Identifying a crystal with a given surface energy among films with (010) faces that contain sulfur

Sequential LDA calculations in CP2K 2026.2 are used to identify, among 9 films with (010) faces that contain sulfur, a crystal with a surface energy of 1.6 J/m² within 0.1 J/m². Earlier calculations give the mean nearest-neighbour distance of each candidate:

| candidate | crystal structure | film | mean nearest-neighbour distance (Å) |
|---|---|---|---|
| CoSbS(010) | Pmn2_1 | 9.7 Å | 2.258 |
| Zn3Hg2SeS4(010) | Imm2 | 5.9 Å | 2.337 |
| Ge2TeS(010) | Cm | 8.0 Å | 2.505 |
| TiMo2S4(010) | C2/m | 4.7 Å | 2.316 |
| SnS(010) | Pnma | 6.0 Å | 2.460 |
| Cd2HgTe2S(010) | Imm2 | 8.9 Å | 2.624 |
| BiSbTe2S(010) | Pm | 6.3 Å | 2.714 |
| SnPb2S3(010) | Immm | 8.8 Å | 2.791 |
| GeSnS2(010) | Cm | 5.9 Å | 2.404 |

Previous results for films with (010) faces that contain sulfur establish a tendency for the surface energy to be lower where the mean nearest-neighbour distance is larger. The search makes use of this. Starting with Zn3Hg2SeS4(010), the surface energy is 0.5 J/m². The last value lies below the target. Moving to a smaller mean nearest-neighbour distance, CoSbS(010) (2.258 Å) is calculated, and 1.6 J/m² is obtained. As this result lies within tolerance of the target value, this crystal is the one sought.